**GaN (wurtzite): density against pressure**

Question: at which pressure does the density of GaN (wurtzite) reach 6.43 g/cm³, within 0.03 g/cm³? Calculations with LDA in the unnamed plane-wave code answer it. Calculations can be done at -2, -1, 0, 0.9, 2.1, 4.5, 9, 22.5 and 30 GPa and at no other settings.

At 0 GPa, the first run gives 6.29 g/cm³. Pressure raises the density. With the current value too low, the next setting is 2.1 GPa, which yields 6.35 g/cm³. From the last two runs, a straight line points to about 4.90 GPa. Running at the nearest setting, 4.5 GPa, gives 6.43 g/cm³. With this result inside the tolerance, the search is complete.